## Progress on adjusting strain along [001] under uniaxial stress to bring the electronic permittivity of PbTiO3 (P4mm) to a target value

At which strain along [001] under uniaxial stress does PbTiO3 (P4mm) reach an electronic permittivity of 6.193, within 0.006? We settle this with PBE calculations done in Quantum ESPRESSO. We can run the calculation at -2.25, -1.5, -0.75 and 0 %, but not at settings between these values.

The first run, at 0 %, gives 6.077.
The first run already used the setting at the end of the range, and its value came out too low. Only settings on one side remain, so the next run used −1.5 %, which gave 6.155.
Drawing a straight line through the last two results puts the target at roughly −2.23 %. The next run was therefore at −2.25 %, the nearest available setting, and gives 6.195.
That meets the target of 6.193 within the tolerance, which ends the search after three runs.